At what strain along [1-100] under uniaxial stress does the volume per atom of SnSe2 (CdI2 type) reach 26.636 Å³, within 0.020 Å³? Calculations with PBE+D3 in GPAW are used to answer this. Runs can be performed only at -2, -1, 0, +1 and +2 %.

The search begins at 0 %, which gives 26.545 Å³. The value so far is too low. Since stretching a crystal usually gives it more volume, the next setting is +2 %, which gives 26.729 Å³. A linear estimate from the last two results places the target near +1.0 %. The closest setting that can be used is +1 %, which yields 26.639 Å³. This falls within the tolerance of the target, so the search ends.